### A crystal with the wanted density, picked from crystals that contain nickel

This search goes through 16 crystals that contain nickel looking for a density of 5.827 g/cm³ (tolerance 0.200 g/cm³). Each candidate is calculated on its own, using PET-OMat-S in UPET 0.3.1. For guidance, the mean atomic mass of each candidate, already known:

| candidate | structure | mean atomic mass (u) |
|---|---|---|
| Fe2Co2Ni7Pt | Pmm2 | 69.6 |
| Ni3B | Pnma | 46.7 |
| NiIrSiGe | Pm | 87.9 |
| Co2NiPtSi8 | I4/mmm | 49.7 |
| La2MnNiS6 | Fm-3m | 58.4 |
| NiIrAs | P4/nmm | 108.6 |
| Ni2Sn | P6_3/mmc | 78.7 |
| CoNiRu | I4mm | 72.9 |
| ZnCdFeNi | Pmm2 | 73.1 |
| Ni7Si2Ge2 | P3m1 | 55.7 |
| NbAl3Ni2 | P4/mmm | 48.5 |
| YGa3Ni | Cmmm | 71.4 |
| Co2NiAg | P3m1 | 71.1 |
| NiMoSiGe | Pmm2 | 63.8 |
| Co10NiRh5 | Pm | 72.7 |
| LaNi2SiBi | I4mm | 98.7 |

In earlier results for crystals that contain nickel, those with a higher mean atomic mass mostly showed a higher density. So we lean on the mean atomic mass when choosing.

Starting with LaNi2SiBi: 8.400 g/cm³. Too high, so we chose Ni2Sn, with a lower mean atomic mass of 78.7 u. It gives 9.342 g/cm³. The result for Ni2Sn goes against the guide, so there is more at play than mean atomic mass. We keep going. Since the value exceeds the target, the next candidate is NbAl3Ni2, whose mean atomic mass is lower at 48.5 u. Its result is 5.930 g/cm³. This is the crystal we were looking for, found after three runs.